Using the unnamed code with r2SCAN+SOC, a series of runs is made to locate the strain along [100] under uniaxial stress at which the transverse strain of SrO2 (I4/mmm) matches 0.556 % to within 0.050 %. Runs may be carried out at -2, -1, +1 and +2 %, and at no other settings.

The search begins at +2 %, where the value is -0.532 %. It is known that a crystal that is stretched in one direction usually shrinks across it. With the present value too low, the search therefore moves to +1 %, which returns -0.264 %. The last two points, joined by a straight line, meet the target at around -2.1 %. Taking the nearest available setting, -2 %, the result is 0.551 %. That lies within tolerance of the target of 0.556 %, and the search stops after three runs.